The question addressed is which thickness of a film with (11-20) faces gives ZnS (wurtzite) an electron affinity of 3.44 eV to within 0.01 eV. The answer comes from a series of PBEsol calculations in GPAW 26.7.0. The available settings are 5.7, 7.6, 9.5 and 11.3 Å, and runs at any other setting are not possible.

A first calculation at 7.6 Å yields 3.50 eV. This is too high, and a single run does not show which way the setting should move, so a second run follows at 11.3 Å. It gives 3.60 eV. The previous step went in the wrong direction, so the workflow turns to 5.7 Å, on the opposite side, where it obtains 3.44 eV. Since the result falls inside the tolerance, the search is complete after three runs.